**Tuning the lattice parameter c of GaInN2 (P6_3mc) by pressure**

The question is at which pressure the lattice parameter c of GaInN2 (P6_3mc) reaches 10.704 Å, within 0.010 Å. Calculations with PBE in VASP answer it. Each run must use one of the settings 0, 2, 4, 6 and 8 GPa.

Run one is at 0 GPa. It gives 10.851 Å. The result up to now is too high. The relevant fact is that pressure usually shortens the lattice parameters. This points toward 4 GPa. At 4 GPa the value is 10.744 Å. The last two runs define a straight line. It meets the target at about 5.5 GPa. At 6 GPa, the nearest setting, the value is 10.698 Å. The result matches the target of 10.704 Å within the tolerance. The search stops after three runs.